The band gap of LaLuY2O6 (Pm) depends on the strain along [010] under uniaxial stress. Target: 3.77 eV, tolerance 0.01 eV. Each run is a WC calculation in SIESTA. Structures were not relaxed in these runs. They had been relaxed earlier with r2SCAN. The run grid is fixed at -3, -2, -1 and 0 %. Points between these settings cannot be run.

Start at -3 %. Result: 3.71 eV. The first run used a setting at the end of the range. Its result was too low. Only settings on one side remain. The next run uses -1 %. It gives 3.84 eV. A straight line through the last two runs reaches the target at about -2.1 %. The nearest available setting is -2 %. It gives 3.77 eV. This falls within the tolerance, and the search is done.